## Selecting from crystals that contain iridium by mean nearest-neighbour distance

Calculations with PBE in CP2K were made, one candidate at a time, to find which of 10 crystals that contain iridium reached a mean nearest-neighbour distance of 2.7299 Å, within 0.0200 Å.

Each candidate's mean atomic mass was available in advance and is shown in the table below.

```
candidate	mean atomic mass (u)
ZrCo5IrGe6 (Cmm2)	78.0
CoNi2IrSi8 (P2/m)	49.4
NiIrGe (P6_3/mmc)	107.8
CuIr (WC type)	127.9
IrW (Pmma)	188.0
Al3NiAgIr (P4mm)	73.3
Al9NiAgIr (P4mm)	50.1
Na4IrO4 (I4/m)	38.7
IrAs2 (P2_1/c)	114.0
Pt3IrGe4 (Pm)	133.5
```

Previous results for crystals that contain iridium indicated that the mean atomic mass and the mean nearest-neighbour distance mostly rose together, with a higher mean atomic mass usually meaning a larger mean nearest-neighbour distance. This informed the selection.

Starting with NiIrGe, the mean nearest-neighbour distance was found to be 2.5205 Å. The value fell short of the target, and Pt3IrGe4, whose mean atomic mass of 133.5 u was higher, was calculated next. It gave 2.4942 Å. Against the rule of thumb, the result for Pt3IrGe4 lay further from the target than before. The mean atomic mass therefore did not account for everything, and the search proceeded. To bring the value up, the search moved to a higher mean atomic mass: IrW, with 188.0 u, gave 2.7304 Å. This crystal met the target within the tolerance, which concluded the search after three runs.